The aim is to find the pressure at which Li2S (antifluorite) has a longitudinal speed of sound of 8.5 km/s, to within 0.1 km/s. Calculations were performed with PBEsol using Quantum ESPRESSO. The search is restricted to the computed settings, namely 0, 5, 10, 15 and 20 GPa.

The search begins at 0 GPa, where the result is 7.2 km/s.

A value that is too low at the outermost setting leaves only one direction open. This was the outcome of the first run, and the search continued with 10 GPa, which gave 8.2 km/s.

A linear estimate from the last two results places the target near 13.0 GPa. The closest setting, 15 GPa, gives 8.5 km/s.

This is within the tolerance, and the search ends here.